Which of these 13 crystals that contain magnesium has a volume per atom of 25.08 Å³, to within 0.50 Å³? To find out, we calculate the volume per atom for one candidate at a time, using PBEsol in the unnamed plane-wave code.

We already know the mean atomic mass of every candidate. It is shown in the table below.

```
candidate              mean atomic mass (u)
BaMg3Nb2Al2O12 (I4mm)                 32.10
Mg2ZnCd2S5 (Imm2)                     49.91
MgZn3Se4 (P3m1)                       67.04
Mg2HfNbO6 (P4/mmm)                    41.60
Li2Mg2BiAs (P2_1/m)                   57.73
MgHf4ZnI2N6 (I4/mmm)                  81.53
Mg2Nb2O7 (C2/m)                       31.49
MgHfN2 (P3m1)                         57.70
MgZn2O3 (Cmc2_1)                      33.84
Mg3As2 (P-3m1)                        44.55
MgHg4S5 (I-4m2)                       98.70
MgMnCu4Si2S8 (Pm)                     40.38
MgH2 (Pnma)                            8.77
```

When we choose among the candidates, a pattern from earlier results helps. In crystals that contain magnesium, those with a higher mean atomic mass mostly also have a larger volume per atom.

Our first choice is MgH2, and the calculation gives 8.13 Å³. Too low, so next comes MgHg4S5 with a higher mean atomic mass of 98.70 u, giving 24.75 Å³. This lies close enough to 25.08 Å³, so the search ends with this crystal after two runs.